The task is to identify, among 9 crystals that contain phosphorus, a crystal whose maximum zone-centre phonon frequency without LO shift equals 213 cm⁻¹ within 20 cm⁻¹. Calculations are performed with PW91 in SIESTA for one candidate at a time.

Values of the volume per atom from earlier calculations are available for all candidates and are listed below.

| candidate | structure | volume per atom (Å³) |
|---|---|---|
| GaBP2 | R3m | 16.4 |
| Na3P | P6_3/mmc | 23.9 |
| B2PN | P-4m2 | 8.9 |
| Sc2PCl3 | P4/mmm | 22.9 |
| TaPF | Cmmm | 16.5 |
| Mg3P2 | P-3m1 | 20.1 |
| BaPI | Cc | 36.9 |
| Na3P | Fm-3m | 21.5 |
| TaP | WC type | 16.0 |

Earlier results for crystals that contain phosphorus show that those with a larger volume per atom mostly have a lower maximum zone-centre phonon frequency without LO shift, and this guides the choice of the next candidate.

We begin with TaPF, and the calculation gives 457 cm⁻¹. Since the result lies above the target, we turn to a crystal with a larger volume per atom, namely Na3P (P6_3/mmc) at 23.9 Å³. It gives 214 cm⁻¹. With this value inside the tolerance, the crystal sought has been found, and the search ends after two runs.